Adjusting the biaxial strain in the (001) plane to reach a wanted phonon-limited resistivity at 300 K in Ta (bcc)

Our target is a phonon-limited resistivity at 300 K of 14.05 μΩ cm for Ta (bcc), with a tolerance of 0.04 μΩ cm. The quantity to vary is the biaxial strain in the (001) plane. Calculations are done with r2SCAN in the unnamed plane-wave code. The calculations are limited to the settings -1, -0.5, 0, +0.5 and +1 %.

A first calculation at 0 % yields 14.30 μΩ cm.

We are above the target. To find the direction, we make a second run at +1 %. It yields 14.95 μΩ cm.

The linear estimate is -0.38 %. Of the available settings, -0.5 % is nearest. It yields 14.18 μΩ cm.

The value moved toward the target without reaching it. So we go further, to -1 %. The result is 14.07 μΩ cm.

The value matches the target within the tolerance. The search is complete after four runs.